A target shear modulus among elemental crystals

Here 12 elemental crystals are searched for a shear modulus of 534 GPa, within 6 GPa, with one candidate at a time calculated by LDA in SIESTA.

Earlier calculations provide the volume per atom for every candidate, as collected in the following table.

| candidate | structure | volume per atom (Å³) |
|---|---|---|
| Si | Cmcm | 21.5 |
| Ge | Pm-3m | 19.1 |
| Sn | I4/mmm | 26.2 |
| Mg | hcp | 21.6 |
| C | diamond | 5.6 |
| Mg | R-3m | 21.6 |
| Si | Pm-3m | 15.7 |
| Al | hcp | 15.8 |
| Pb | fcc | 29.7 |
| Se | P3_121 | 23.5 |
| Ge | P6_3/mmc | 22.7 |
| W | bcc | 15.4 |

For elemental crystals, earlier results indicate that the shear modulus is mostly lower where the volume per atom is larger. The search uses this as a guide.

To begin with, Si (Pm-3m) is calculated and yields 27 GPa. The value falls short, so the choice falls on a smaller volume per atom: C (5.6 Å³) yields 536 GPa. The crystal thus meets the target within the tolerance, and the search ended.